## Selecting crystals of space group C2/m by mean nearest-neighbour distance

This entry searches 13 crystals of space group C2/m for a mean nearest-neighbour distance of 2.102 Å within 0.040 Å. Each candidate is calculated in turn with r2SCAN+rVV10 in VASP. Candidates listed with their known mean atomic mass:

```
candidate    mean atomic mass (u)
PdP6H12O4                    16.0
PtMoTe4                     133.6
PtMoSe4                     101.2
Sb4Te3S3                     96.6
Hg3Bi2S2Cl8                  91.2
NaVO2                        26.5
PtMoS4                       69.9
Sn6Te2Se3S                  103.0
TaMo3N2                      82.8
PdGeS3                       55.0
SnBiSbTe4                   137.1
CoBiS3                       72.8
Co2NiS4                      43.5
```

Earlier results for crystals of space group C2/m show that those with a higher mean atomic mass mostly have a larger mean nearest-neighbour distance. This trend guides the choice of candidates, and it applies only to crystals of space group C2/m.

PdGeS3 comes first and gives 2.252 Å.

The result exceeds the target. Next is Co2NiS4, whose mean atomic mass is lower at 43.5 u, and it gives 2.235 Å.

This is too high, so a crystal with a lower mean atomic mass is next: NaVO2, with 26.5 u. It gives 2.091 Å.

The value lies within the tolerance, so this crystal is the answer to the search.